## Finding the biaxial strain in its plane that gives InS (single layer) a wanted minimum direct gap

Our aim is to tune the biaxial strain in its plane until the minimum direct gap of InS (single layer) equals 1.472 eV within 0.050 eV, with every step computed using PBEsol in FLEUR. Runs can be made at 0, +1.5, +3 and +6 %, but not at values in between or beyond these.

Starting at +1.5 %, we obtain 1.730 eV. The value so far lies above the target. Since one run cannot show the direction to go, we try 0 % next and obtain 1.994 eV. Drawing a straight line through the two latest results, we expect the target near +3.0 %. We therefore run at +3 %, the closest setting available, and obtain 1.480 eV. This meets the target of 1.472 eV within the tolerance, and so the search is finished.